The target here is a volume per atom of 31.98 Å³ for Te (P3_121), accepted within 0.20 Å³. Runs at different values of the pressure are calculated with PBE+rVV10L in VASP until one meets it. Calculations are possible at 0, 1.5, 3 and 4.5 GPa. Settings in between these values are not covered.

The starting point is 0 GPa, and the result there is 33.43 Å³. A result that is too high can be corrected with a known relation, namely that pressure lowers the volume per atom. Following it, the search continues at 1.5 GPa, which gives 31.94 Å³. The search is complete after two runs, because this value is within the tolerance. If the results are interpolated, the setting for exactly 31.98 Å³ comes out at about 1.46 GPa.